We wish to know the strain along [0001] under uniaxial stress at which the mean nearest-neighbour distance of Mn3W2Si (P6_3/mmc) comes to 2.4367 Å, give or take 0.0010 Å. Calculations with PBEsol, carried out in Quantum ESPRESSO, will settle the question. The settings at which a run can be made are -3.6, -2.4, -1.2 and 0 %, and none besides.

Starting at -3.6 %, the result is 2.4297 Å. As the current value is too low and stretching a crystal usually moves its atoms apart, the search moves to -1.2 %. This gives 2.4442 Å. Drawing a straight line through the two most recent results, we expect the target near -2.4 %. We therefore run at -2.4 %, the closest setting to hand, and obtain 2.4368 Å. This lies within the tolerance, so we are finished after three runs.